We search for the biaxial strain in the (001) plane that brings the maximum atomic spin moment of Fe4Ni (Fmmm) to 2.309 μB within 0.007 μB, using PBEsol in FLEUR MaX-R8.1. The available runs cover -2, -1, 0, +1 and +2 % and no settings in between.

Starting at 0 %, the result is 2.341 μB.

Too high. Since one point does not fix the direction, a second run at -1 % follows and yields 2.305 μB. This lies within the tolerance around the target of 2.309 μB, so the search stops after two runs.